Using LDA in VASP 6.6.1, we look for the strain along [010] under uniaxial stress that gives GaIn5P6 (Pm) a minimum direct gap of 0.41 eV, within 0.01 eV. For this question the available settings are -4.5, -3, -1.5 and 0 %, and the answer must be drawn from among them.

The search starts at 0 %, where the calculation gives 0.62 eV. The first run used a setting at one end of the available range, and its value came out too high. Only the settings on one side of it therefore remain, and the next is −1.5 %, which gives 0.57 eV.

Continuing in the same direction to −4.5 %, since the last step fell short, we find 0.41 eV. This lies within the tolerance of the target, so the search ends after three runs.